**Finding the share of Se replaced by S at which AlAgSe2 (I-42d) reaches a target lattice parameter a**

Which share of Se replaced by S gives AlAgSe2 (I-42d) a lattice parameter a of 5.571 Å, within 0.010 Å? Runs with LDA in CP2K are carried out until this is settled. Calculations can be carried out only at the following settings: 0, 25, 50, 75 and 100 %.

Starting at 50 %, the value comes out as 5.702 Å. The value is above the target, and one run alone does not indicate the direction of change. A second run at 0 % gives 5.849 Å. A straight line through the last two runs reaches the target at about 95 %. The nearest available setting is 100 %, which gives 5.570 Å. This agrees with the target of 5.571 Å within the tolerance, which concludes the search after three runs.